Ag2O (Pn-3m): finding the thickness of a film with (111) faces for a given band gap

Target: a band gap of 0.572 eV for Ag2O (Pn-3m), within 0.020 eV. Variable: thickness of a film with (111) faces. Method: PBEsol in VASP. Only the following settings are available: 5.4, 8.1, 10.9 and 13.6 Å.

A first calculation at 5.4 Å yields 0.732 eV. The first run used a setting at one end of the range. Its result was too high. Only settings on one side remain. The next run uses 10.9 Å and gives 0.388 eV. The results at 5.4 Å and 10.9 Å bracket the target. So 8.1 Å is next. Result: 0.565 eV. The result is close enough to the target 0.572 eV. No further run is needed.